## Identifying a crystal with a given volume per atom among crystals that contain lanthanum

Objective: one of 9 crystals that contain lanthanum with a volume per atom of 17.763 Å³, to within 0.900 Å³. Method: MACE-MPA-0 in MACE 0.3.16, one candidate per run.

The following table lists the known mean atomic mass of each candidate.

```
candidate   structure  mean atomic mass (u)
LaCuSe2          R-3m                 90.10
La2O3            R-3c                 65.16
La6LuSc          Pmm2                131.67
KLaHfTiO6        Pmm2                 50.04
LaB5C            P4mm                 29.28
LaIr2Si2       I4/mmm                115.90
La2SnPbO6        I4/m                 69.97
La3ScAl2O9       Cmmm                 43.98
LaAl2BiO6       P-3m1                 49.78
```

Candidates are ordered using a trend found earlier for crystals that contain lanthanum, in which a higher mean atomic mass mostly goes with a larger volume per atom.

The search starts with LaAl2BiO6: 13.391 Å³.

The result is too low. Next is a crystal with a higher mean atomic mass: La2O3, with 65.16 u. It gives 17.841 Å³.

The crystal therefore matches the target of 17.763 Å³ within tolerance, after two runs.